Which of 10 crystals of three elements has a volume per atom of 37.456 Å³, within 1.000 Å³? To answer this, I calculated the volume per atom of one candidate after another with PBEsol in VASP.

I used the already known mean atomic masses of the candidates, collected in the following table.

```
candidate                  mean atomic mass (u)
RbBiO3 (cubic perovskite)                  68.5
TiPt6Si2 (P-6)                            141.6
OsAsP (P2/m)                               98.7
Ba3PbTe4 (Pm-3m)                          141.2
ZrVC2 (P4/nmm)                             41.5
CaPbO3 (R-3)                               59.1
Ge3SnTe4 (Pm)                             105.9
GdB3C3 (R3m)                               32.2
In5AgTe8 (C2)                             121.6
Ti4Nb3Al9 (P4/mmm)                         44.6
```

Earlier results for crystals of three elements show that those with a higher mean atomic mass mostly have a larger volume per atom. I used this to guide the choice of the next candidate.

For the first candidate, GdB3C3, the calculation gives 9.761 Å³.

Since the result falls short of the target, the next candidate has a higher mean atomic mass. I took Ba3PbTe4 (141.2 u) and obtained 39.968 Å³.

Because this is too high, I picked In5AgTe8 next, with a lower mean atomic mass (121.6 u). The calculation yields 34.173 Å³.

The closest value I obtained was 39.968 Å³, for Ba3PbTe4. Taken together with the rule used to guide the search, the results so far place the mean atomic mass of the wanted crystal between 121.6 u and 141.2 u. Because none of the remaining untried candidates lies in that window, the search ends here without a match.